Search among crystals of space group P-43m that contain sulfur for a specified band gap

A crystal with a band gap of 0.6 eV, within a tolerance of 0.1 eV, is sought among 12 crystals of space group P-43m that contain sulfur. Calculations are performed one crystal at a time, with PBE in GPAW 26.7.0.

Known values of the mean atomic mass for all candidates are given in the following table.

<table>
<tr><th>candidate</th><th>mean atomic mass (u)</th></tr>
<tr><td>Zn3HgS4</td><td>65.62</td></tr>
<tr><td>K3NaLi4S4</td><td>24.69</td></tr>
<tr><td>Cs4SnS4</td><td>86.51</td></tr>
<tr><td>MgZn3S4</td><td>43.59</td></tr>
<tr><td>Cd4Se3S</td><td>89.83</td></tr>
<tr><td>Cd4SeS3</td><td>78.10</td></tr>
<tr><td>Zr3HfS8</td><td>59.05</td></tr>
<tr><td>KLi4Ag3S4</td><td>43.23</td></tr>
<tr><td>Zn4Te3S</td><td>84.55</td></tr>
<tr><td>Rb3NaLi4S4</td><td>36.28</td></tr>
<tr><td>Hg4Te3S</td><td>152.15</td></tr>
<tr><td>ZnCd3S4</td><td>66.36</td></tr>
</table>

Among crystals of space group P-43m that contain sulfur, a higher mean atomic mass has mostly been found together with a smaller band gap in earlier results, and the search is guided accordingly.

ZnCd3S4 was calculated first and yielded 1.2 eV. Since the value was above the target, Cs4SnS4 was tried next, with a higher mean atomic mass of 86.51 u. The result was 2.2 eV. The value obtained for Cs4SnS4 runs counter to the rule of thumb, indicating that the mean atomic mass is not all that matters. The search is therefore continued. As the last result is too high, Hg4Te3S, with a higher mean atomic mass (152.15 u), was calculated next and gave 0.0 eV. Being below the target, the result points to a lower mean atomic mass. For Cd4Se3S (mean atomic mass 89.83 u), the calculation gave 0.6 eV. The target of 0.6 eV is thereby met within the tolerance, and this crystal is identified as the one sought.